Finding the biaxial strain in the (0001) plane at which Ge2SbAsTe5 (P3m1) has a desired mean nearest-neighbour distance

The aim was to find the biaxial strain in the (0001) plane at which Ge2SbAsTe5 (P3m1) attained a mean nearest-neighbour distance of 2.9519 Å within 0.0010 Å. Calculations were performed with rev-vdW-DF2 in VASP. Only the settings -1, -0.5, 0, +0.5 and +1 % were available for the calculations.

A first calculation was performed at +0.5 % and yielded 2.9632 Å. The next step followed from the fact that stretching a crystal usually moves its atoms apart. Given that the value so far was too high, 0 % was evaluated and produced 2.9573 Å.

A straight line through the last two runs reached the target at about −0.46 %. The nearest available setting, −0.5 %, gave 2.9514 Å. This met the target of 2.9519 Å within the tolerance, completing the search after three runs.